Which of 13 crystals of four elements has a volume per atom of 11.2 Å³, within 0.6 Å³? Calculations in MACE 0.3.16 with MACE-MPA-0 answer this, one candidate after another. The mean atomic mass of all candidates is already available. It is listed below.

| candidate | structure | mean atomic mass (u) |
|---|---|---|
| HfTi2VO8 | Imm2 | 37.76 |
| GaTlAsP | P222_1 | 95.00 |
| ScNbGa2Sb2 | Amm2 | 86.80 |
| Lu3YZr4Hf8 | P-6m2 | 150.41 |
| Ta2PbAs2O9 | I4/mmm | 61.64 |
| TiAlWC | P6_3mc | 67.67 |
| Zr2HfTiO8 | Cmm2 | 44.73 |
| In2CuSbSe2 | I-4m2 | 95.48 |
| BaHfTi2O6 | P4/mmm | 50.75 |
| MnPbAsP | P3m1 | 92.01 |
| Li2CdSi2Sn | R3m | 50.20 |
| SrCuSO | Pmmm | 49.81 |
| HfTa3C2O2 | P3m1 | 97.17 |

Earlier results for crystals of four elements help here. In them, mean atomic mass and volume per atom mostly increase together. The choice of candidate follows from this. The first candidate is TiAlWC. Its volume per atom comes out at 13.4 Å³. This is above the target. A lower mean atomic mass should help. BaHfTi2O6 has a mean atomic mass of 50.75 u, and its result is 12.2 Å³. The value is too high. We therefore choose a crystal with a lower mean atomic mass. That crystal is SrCuSO, with 49.81 u. It gives 18.5 Å³. The result for SrCuSO is further from the target than before. This runs against the rule of thumb. Other factors besides the mean atomic mass play a part. The search continues. Since the result is too high, the next candidate has a lower mean atomic mass. It is HfTi2VO8, whose mean atomic mass is 37.76 u. The calculation gives 11.2 Å³. This crystal meets the target within the tolerance. No further candidates are needed.